Which biaxial strain in the (100) plane brings the minimum direct gap of MgCd3Sn2O8 (Pm) to 0.957 eV, give or take 0.006 eV? The answer comes from PBEsol calculations in VASP. No values are stored for settings other than -2, -1, 0, +1 and +2 %.

First, at 0 %: 0.927 eV. This is too low, and one run does not show which way to go, so a second run follows at +1 %. It gives 0.893 eV. A linear estimate from the previous two runs gives about -0.9 %. Next comes -1 %, the nearest available setting, with 0.958 eV. With the target of 0.957 eV met within the tolerance, the search ends.